At which isotropic strain does the width of the top valence band of GaP (zinc blende) reach 3.90 eV, to within 0.02 eV? Calculations with LDA in the unnamed plane-wave code answer the question. The available runs cover -3, -2, -1.5, -0.5, 0 and +0.5 % and nothing in between.

A first run at 0 % returns 3.63 eV. The result lies below the target, and one run cannot tell whether to raise or lower the setting. A second run at −1.5 % probes this and gives 3.87 eV. Since the last step helped but fell short, the next run is at −2 %, further in the same direction. It returns 3.95 eV. The search ends without a match. The target, 3.90 eV, falls between the results for −2 % and −1.5 %, two adjacent settings, yet both miss it by more than the tolerance. The nearest result is 3.87 eV, from −1.5 %. Drawing a straight line between the two results puts the target at roughly −1.69 %.

All of the runs discussed above are gathered here in the order they were performed.

| strain (%) | top valence band width (eV) |
|---|---|
| 0 | 3.63 |
| −1.5 | 3.87 |
| −2 | 3.95 |